I wanted to find which of 11 crystals of space group F-43m that contain palladium has a density of 9.94 g/cm³, within 0.30 g/cm³, calculating the density for one candidate at a time with PET-OMat-S in UPET.

The candidates and their known mean atomic mass are as follows.

```
candidate,mean atomic mass (u)
Al4NiPdO8,29
TiPd5,97
ZrPd5,104
ZnNiAuPd,107
Li2InPd,59
MnInNiPd,84
NiCuPdSn,87
Be5Pd,25
ZrHfAlPd,101
HfPd5,118
ZnBe4Pd,35
```

Earlier results for crystals of space group F-43m that contain palladium show that those with a higher mean atomic mass mostly have a higher density. I use this to guide the choice.

Starting candidate: Li2InPd, result 5.93 g/cm³. To bring the value up, I picked ZnNiAuPd, with a higher mean atomic mass (107 u), and got 12.36 g/cm³. From a straight line through the last two results, the target lies at a mean atomic mass of about 89 u. The run for NiCuPdSn, the nearest remaining candidate at 87 u, gave 9.77 g/cm³. This crystal is the one I was looking for.